## Finding the wanted electronic permittivity among crystals that contain germanium

Goal: among 11 crystals that contain germanium, one with an electronic permittivity of 6.1, within 0.1. The electronic permittivity is calculated per candidate with PBEsol in the unnamed plane-wave code.

Known values of the band gap from earlier calculations are given for all candidates in the table below.

\begin{tabular}{lrr}
\hline
candidate & structure & band gap (eV) \\
\hline
HfGeO4 & Pmn2\_1 & 2.1 \\
Ge5SnN8 & I-4 & 1.3 \\
GeSnO4 & P2/c & 1.6 \\
Ti2SiGeO8 & C2 & 4.1 \\
SiGe5N8 & I-4 & 2.2 \\
Si3Ge3N8 & R-3m & 1.6 \\
Sr4GeSnO8 & C2/m & 2.8 \\
HfGe3O8 & P-42m & 1.7 \\
Si2Ge3SnN8 & C2 & 1.9 \\
Si2GeN4 & Imma & 1.8 \\
Ge3SnSe2S6 & P1 & 1.8 \\
\hline
\end{tabular}

Earlier results for crystals that contain germanium suggest a rule. Those with a larger band gap mostly show a lower electronic permittivity, and this steers the choice. First we calculate Ti2SiGeO8: the electronic permittivity is 2.7. We need a higher value and therefore a smaller band gap. The next candidate, HfGe3O8 (1.7 eV), yields 5.2. The result falls short of the target. We pick a crystal with a smaller band gap, Ge5SnN8 at 1.3 eV, and obtain 6.2. This crystal meets the target of 6.1, and the search stops here.